### Dependence of the volume per atom of ZnGa4CdO8 (F-43m) on pressure

Calculations with PBEsol in VASP are used to find the pressure at which ZnGa4CdO8 (F-43m) has a volume per atom of 10.45 Å³, within 0.03 Å³. The available settings are limited to 0, 2.5, 5, 7.5 and 10 GPa.

At 0 GPa, a value of 10.98 Å³ is obtained in the first run.

The value obtained so far is too high. Since pressure lowers the volume per atom, 5 GPa was run next, and 10.69 Å³ was obtained.

The last two runs, joined by a straight line, point to about 9.1 GPa. The nearest setting that can be used is 10 GPa, where 10.44 Å³ is found.

The tolerance is met, and the search is concluded after three runs.